This section searches 11 crystals of space group C222 that contain oxygen for one whose band gap is 2.76 eV, within 0.20 eV. Each candidate is calculated in turn with r2SCAN in VASP 6.6.1. For each candidate, the volume per atom is already known from earlier calculations and is given below.

```
candidate,volume per atom (Å³)
HfTi3O8,12.051
ZrHf2SiO8,12.502
Sc2TaNbO8,13.226
ScNb2GaO8,12.767
Ti2NbVO8,11.841
Hf2GeO6,21.669
Zr2GeO6,22.467
ZrHf3O8,13.959
Zr2TiSnO8,13.515
Ti2TaNbO8,12.461
Ti2GeO6,18.982
```

The search is guided by earlier results for crystals of space group C222 that contain oxygen, in which those with a larger volume per atom mostly also have a larger band gap.

1. The first candidate is Ti2NbVO8, and its band gap comes out as 0.00 eV.
2. This is below the target, and Ti2GeO6 is chosen next for its larger volume per atom of 18.982 Å³. It yields 4.16 eV.
3. With the value too high, a candidate with a smaller volume per atom follows. ZrHf3O8, whose volume per atom is 13.959 Å³, gives 4.84 eV.
4. With ZrHf3O8, the result moved in the wrong direction, so the volume per atom does not fully determine the outcome. The search continues from here. With the value too high, a candidate with a smaller volume per atom follows. Ti2TaNbO8, whose volume per atom is 12.461 Å³, gives 0.00 eV.
5. According to a straight line through the last two results, a volume per atom of about 13.315 Å³ should meet the target. The closest of the remaining crystals is Sc2TaNbO8, with 13.226 Å³, which gives 2.81 eV.

This is the crystal sought, since its result meets the target of 2.76 eV.